To find which of 10 crystals that contain bismuth comes within 0.050 eV of a band gap of 0.215 eV, I ran LDA in PySCF for one candidate at a time. Structure relaxation was done earlier, with PBEsol. The mean atomic mass of each candidate is already known and is listed below.

```
candidate              mean atomic mass (u)
Li3BiSe3 (R3c)                         66.7
Ca3BiN (Pm-3m)                         68.6
Nb2Ge2BiSb (P4mm)                     110.3
ScNiBi (half-Heusler)                 104.2
CaBi3 (Cu3Au type)                    166.8
AgBiTe2 (P4/mmm)                      143.0
EuBi3 (P4/mmm)                        194.7
Cs2AgBiCl6 (P4/mmm)                    79.5
AgBi2S3Br (P2_1/m)                    100.3
Li3BiTe3 (R3c)                         87.5
```

Among crystals that contain bismuth, a higher mean atomic mass has mostly gone with a smaller band gap in earlier results. That guided the choice here.

The first candidate is Li3BiTe3, with a band gap of 1.366 eV. Too high. I moved to a higher mean atomic mass with AgBiTe2 (143.0 u), which gives 0.000 eV. Since the value is too low, the next choice is Nb2Ge2BiSb, whose mean atomic mass is lower at 110.3 u. The result is 0.000 eV. Below the target. AgBi2S3Br has a lower mean atomic mass, 100.3 u, and gives 0.373 eV. The last two results give a linear estimate of about 104.5 u for the mean atomic mass. Among the remaining candidates, ScNiBi is nearest at 104.2 u. It gives 0.228 eV. This is the crystal I was looking for, so the search ends here.